# Selecting from crystals that contain chlorine by density

The question is which of 10 crystals that contain chlorine has a density of 3.513 g/cm³ within 0.300 g/cm³. To answer it, we calculate the density with PBE in VASP, taking the candidates one by one.

We already know the mean atomic mass of all the candidates, and it is given in the following table.

```json
[
  {"candidate": "LiCl2", "structure": "fluorite", "mean atomic mass (u)": 25.95},
  {"candidate": "Ge3Cl2", "structure": "Pm-3m", "mean atomic mass (u)": 57.76},
  {"candidate": "Hf3B2Cl4", "structure": "Immm", "mean atomic mass (u)": 77.65},
  {"candidate": "Zr5Cl", "structure": "P-6m2", "mean atomic mass (u)": 81.93},
  {"candidate": "CaPtCl4", "structure": "P6/mmm", "mean atomic mass (u)": 62.83},
  {"candidate": "WCl", "structure": "Cmmm", "mean atomic mass (u)": 109.65},
  {"candidate": "Sn3Cl", "structure": "P6_3/mmc", "mean atomic mass (u)": 97.89},
  {"candidate": "Cd3Cl2", "structure": "P1", "mean atomic mass (u)": 81.63},
  {"candidate": "NaCl3", "structure": "Pm-3n", "mean atomic mass (u)": 32.34},
  {"candidate": "Hf4Cl3", "structure": "Im-3m", "mean atomic mass (u)": 117.19}
]
```

Among crystals that contain chlorine, a higher mean atomic mass has mostly gone together with a higher density in earlier results. We use this trend to decide which candidate to try next. For the first candidate, Hf4Cl3, the density comes to 9.995 g/cm³. This is too high, so a crystal with a lower mean atomic mass is chosen next: CaPtCl4, with a mean atomic mass of 62.83 u. It gives 4.770 g/cm³. If we draw a straight line through the last two results, the target falls at a mean atomic mass of roughly 49.75 u. The closest remaining candidate is Ge3Cl2, at 57.76 u, which yields 3.643 g/cm³. That falls within the tolerance, so the search ends here with this crystal after three runs.